Search over biaxial strain in the (0001) plane for a target band gap of WSeS (P-3m1)

Calculations with r2SCAN+rVV10 in VASP 6.6.1 are used to find the biaxial strain in the (0001) plane at which the band gap of WSeS (P-3m1) comes to 0.871 eV, within 0.004 eV. Relaxation of the crystal structures was carried out earlier with PBE+D3(BJ). Calculations can be carried out only at the following settings: -2.4, -1.2, 0, +1.2 and +2.4 %.

A first run was made at 0 %, giving 0.821 eV. As the value is too low and the direction could not yet be judged, a second run was carried out at +2.4 %. A value of 0.791 eV was obtained. The next run was made on the other side, at -2.4 %, because the last step had gone the wrong way. It gave 0.872 eV. The tolerance is met, so the search is ended here.